**InSe (P-6m2): adjusting biaxial strain in the (0001) plane to reach a chosen density**

This search fixes the biaxial strain in the (0001) plane for which InSe (P-6m2) reaches a density of 5.33 g/cm³, give or take 0.02 g/cm³. Calculations: PBE+D4, VASP 6.6.1. The only settings we can calculate are -3, -1.5, 0, +1.5 and +3 %.

At 0 % the calculation returns 5.51 g/cm³. The current value is too high. Because stretching a crystal usually lowers its density, the search continues with +3 % and gets 5.33 g/cm³. This meets the target of 5.33 g/cm³, so no further runs are needed.